The target was a density of 6.3 g/cm³ for ZrP (rock salt), within 0.1 g/cm³, reached by varying the share of P replaced by N. The calculations used PET-OMAD-S in UPET 0.3.1. Runs were possible only at 0, 25, 50, 75 and 100 %.

Run 1 was made at 25 % and gave 5.9 g/cm³.

The value was below the target. With a single run the direction was unknown, so a second run followed at 50 %, giving 6.3 g/cm³. That met the target of 6.3 g/cm³ within the tolerance, which closed the search.